**Determination of the pressure that sets the density of W2MoO9 (P4/mmm)**

This section determines the pressure for which W2MoO9 (P4/mmm) has a density of 6.20 g/cm³, with a tolerance of 0.01 g/cm³. The calculations were done with VASP at the PBEsol level. Calculations are available only at the following settings: 0, 2, 4 and 8 GPa.

At 0 GPa, the calculated value is 6.12 g/cm³. The last value is too low. Because pressure raises the density, the search moves to 4 GPa. The result there is 6.22 g/cm³. Since the results at 0 GPa and 4 GPa bracket the target, 2 GPa is tried next and yields 6.17 g/cm³. No setting satisfies the tolerance. The neighbouring settings 2 GPa and 4 GPa bracket the target of 6.20 g/cm³, and of these 4 GPa comes closest, with 6.22 g/cm³. Interpolating linearly between them places 6.20 g/cm³ at about 3.2 GPa.